There are 8 crystals that contain fluorine to choose from, and the goal is an effective hole mass of 3.7 mₑ within 0.1 mₑ. Candidates are calculated in turn with mBJ in VASP 6.6.1. Before these calculations, the structures had been relaxed with PBE. For each candidate, the minimum direct gap from earlier calculations is as follows.

| candidate | structure | minimum direct gap (eV) |
|---|---|---|
| RbCd2BO3F2 | R32 | 6.07 |
| YF3 | Fm-3m | 6.99 |
| SbF3 | Fm-3m | 4.49 |
| SrSnF4 | P2_1 | 4.78 |
| RbMg2BO3F2 | R32 | 8.63 |
| RbZn2BO3F2 | R32 | 6.81 |
| CsTlPb2F6 | R3 | 5.21 |
| BiF3 | Fm-3m | 5.26 |

In earlier results for crystals that contain fluorine, the minimum direct gap and the effective hole mass mostly rise together. A larger minimum direct gap therefore points to a larger effective hole mass, and that guides the choice.

The first candidate is RbZn2BO3F2, with an effective hole mass of 2.7 mₑ. Too low. The next candidate is RbMg2BO3F2, whose minimum direct gap is larger at 8.63 eV, and it gives 4.9 mₑ. The result is above the target, so I moved to a crystal with a smaller minimum direct gap, namely YF3 at 6.99 eV. It gives 3.3 mₑ. No hit this time. The computed values point to a minimum direct gap between 6.99 eV and 8.63 eV for the crystal we are after, and no remaining candidate sits in that range. YF3 came closest with 3.3 mₑ.